The question for this entry: at which biaxial strain in the (001) plane does the mean nearest-neighbour distance of TiCrCN (Cm) reach 2.0260 Å, within 0.0008 Å? We answer it with MACE-MPA-0 calculations in MACE 0.3.16. Calculations can be done at 0, +1, +2 and +3 %, and at no other setting.

A first calculation at 0 % yields 2.0153 Å. The value so far is too low. Since stretching a crystal usually moves its atoms apart, the next setting to try is +2 %, which gives 2.0264 Å. That is within the tolerance, so the search ends here.